The aim was to find the biaxial strain in the (0001) plane at which the maximum zone-centre phonon frequency without LO shift of NiSe2 (CdI2 type) reached 252 cm⁻¹ within 1 cm⁻¹. This was determined from rVV10 calculations in the unnamed code. The grid of settings comprised -2.4, -1.2, 0, +1.2 and +2.4 % only.

At +1.2 %, the initial calculation yielded 240 cm⁻¹. A second run was needed to determine the direction, because the value was too low. At 0 % it gave 246 cm⁻¹. According to a linear estimate based on the last two runs, the target lay at about −1.2 %. The next run was therefore made at −1.2 %, giving 252 cm⁻¹. The result met the target of 252 cm⁻¹ within the tolerance, so no further runs were made.

In the order of execution, the runs described in this section were as follows.

```
strain (%),"max. phonon at Γ, no LO shift (cm⁻¹)"
1.2,240
0,246
-1.2,252
```